**Screening crystals of three elements by volume per atom**

We screen 14 crystals of three elements for a volume per atom of 16.96 Å³, with a tolerance of 0.80 Å³. Each calculation uses PBEsol+D3(BJ) in GPAW and treats a single candidate.

The following table gives the known mean atomic mass for all candidates.

```
candidate,mean atomic mass (u)
LiAlO2 (Cmmm),16.5
CdHgS2 (P-4m2),94.3
AlAgTe2 (I-42d),97.5
AlBP2 (R3m),24.9
Ga2InN3 (P3m1),49.4
CdHg3Te4 (P-43m),153.1
Al2GaAs3 (I-4m2),58.1
GaAlSb2 (P3m1),85.1
KCdF3 (cubic perovskite),41.7
GaInTe2 (P4/mmm),109.9
Zn3SeS2 (P3m1),56.5
Zn2SeS (P-4m2),60.4
Ca2SbI (P3m1),82.2
Sr4Te3S (Pm-3m),95.7
```

In earlier results for crystals of three elements, a higher mean atomic mass usually accompanies a larger volume per atom. Candidates are chosen with this in mind.

AlBP2 is calculated first. The result is 15.48 Å³. The result is too low. We therefore pick a crystal with a higher mean atomic mass: KCdF3, at 41.7 u. It gives 16.46 Å³. This lies within the tolerance, so this crystal is the one looked for.